The share of Al replaced by In at which the volume per atom of Al (fcc) reaches 19.0 Å³, within 0.6 Å³, was determined by calculations with PBE in VASP 6.6.1. Only 0, 25, 50, 75 and 100 % are available as settings for these runs.

The first run, at 100 %, gave 27.7 Å³.

Since the first run already used an extreme setting and its value came out too high, the search could only continue in one direction. The next run was made at 75 %, which gave 25.1 Å³.

By a linear estimate through the last two runs, about 16 % would be needed. At 25 %, the nearest setting available, 19.2 Å³ was obtained.

This lies within the tolerance, and the search was stopped after three runs.